**Density of FeRuBi2O6 (R3) as a function of biaxial strain in the (0001) plane**

The target is a density of 8.34 g/cm³ for FeRuBi2O6 (R3), to within 0.02 g/cm³. The setting varied is biaxial strain in the (0001) plane, and each run uses MACE-MPA-0 in MACE. Calculations are available only at the following settings: -2.4, -1.2, 0, +1.2 and +2.4 %.

The search begins at 0 %, with a result of 8.57 g/cm³. It is known that stretching a crystal usually lowers its density. With the current value too high, the next run uses +2.4 % and yields 8.34 g/cm³. The search is complete after two runs, since the result lies within the tolerance.